Which of 13 crystals of the CsCl type has a maximum zone-centre phonon frequency without LO shift of 237.4 cm⁻¹, within 7.0 cm⁻¹? We calculate the maximum zone-centre phonon frequency without LO shift one candidate at a time with SevenNet-0 in SevenNet 0.13.0.

Below, each candidate comes with its known mean atomic mass.

```
candidate  mean atomic mass (u)
NiPt                        127
NiMo                         77
AlIr                        110
AlCo                         43
CoSi                         44
MnRh                         79
FeNi                         57
TiMo                         72
NiB                          35
TaPd                        144
TiRu                         74
AlRh                         65
WMo                         140
```

The choice of candidates follows earlier results for crystals of the CsCl type, in which those with a higher mean atomic mass mostly show a lower maximum zone-centre phonon frequency without LO shift.

We start with TiMo, which gives 154.2 cm⁻¹. The value falls short, and NiB (mean atomic mass 35 u, which is lower) comes next, giving 301.8 cm⁻¹. From the last two points, a straight line gave about 51 u for the mean atomic mass at the target. FeNi, with 57 u, was nearest among those left and gave 275.4 cm⁻¹. This is too high, so we move to a crystal with a higher mean atomic mass: AlRh, with 65 u. It gives 235.1 cm⁻¹. The search therefore ends with this crystal as the one we are looking for.